This section seeks the biaxial strain in its plane at which ZrHfSnS6 (single layer) attains a film height of 2.957 Å, to within 0.006 Å, using PBE as implemented in CP2K. Calculations are available only at -1.2, 0, +1.2 and +2.4 %, so the answer can be given only in terms of these settings.

A first calculation at -1.2 % gives a value of 2.993 Å. With the first run at one end of the range producing a value that was too high, only settings lying on one side were left to examine. Of these, 0 % came next, and the result was 2.954 Å. No further calculation is required, as this result already lies within the tolerance.